### Target maximum zone-centre phonon frequency without LO shift among crystals that contain indium

Among 11 crystals that contain indium, one with a maximum zone-centre phonon frequency without LO shift of 515.27 cm⁻¹ ± 20.00 cm⁻¹ is to be found. MACE-MPA-0 calculations in MACE 0.3.16 are made for one candidate at a time.

The bulk modulus of each candidate, known from earlier calculations, is listed in the table below.

| candidate | bulk modulus (GPa) |
|---|---|
| In5As4P (Imm2) | 56.08 |
| Al3InO6 (R3) | 202.41 |
| ScGa3In4N8 (Pm) | 120.49 |
| Na7InO4 (Cmmm) | 38.02 |
| ScIn6BN8 (P-42m) | 120.07 |
| AlInS3 (R3c) | 80.67 |
| In5Cu6Ag (P3m1) | 61.78 |
| Al5InAs5P (Cm) | 78.36 |
| Ti4In2NO (P-3m1) | 137.49 |
| AlInSbN (R3m) | 62.16 |
| Sc2TiInO6 (R3) | 156.45 |

Among crystals that contain indium, a higher bulk modulus has mostly been found together with a higher maximum zone-centre phonon frequency without LO shift in earlier results. The choice of the next candidate was guided by this. The first candidate is Na7InO4, for which 325.22 cm⁻¹ is obtained. With the result below the target, Al5InAs5P is calculated next, as its bulk modulus of 78.36 GPa is higher. This yields 385.48 cm⁻¹. The linear estimate from the last two results is a bulk modulus of about 165.25 GPa. The remaining candidate nearest to that is Sc2TiInO6, at 156.45 GPa, and it gave 539.93 cm⁻¹. Following a straight line through the last two results, a bulk modulus of about 143.98 GPa should fit. Ti4In2NO, with 137.49 GPa, is the nearest remaining and gives 510.34 cm⁻¹. The search is complete at this point. The crystal sought is this one, found after four runs.